The aim is to find the biaxial strain in the (001) plane at which the volume per atom of CoNi5Ir2Si8 (Pm) reaches 13.289 Å³, within 0.020 Å³. Calculations with PET-OMat-S in UPET answer this. Only the settings 0, +1.5, +3 and +4.5 % were available for the runs.

The first run, at 0 %, gives 12.807 Å³. The value obtained so far is too low. Since stretching a crystal usually gives it more volume, the search moves to +3 %. This run gives 13.149 Å³. Fitting a straight line to the last two runs points to about +4.2 %. We take +4.5 % as the nearest option. The result is 13.295 Å³. The tolerance is met, and the search stops after three runs.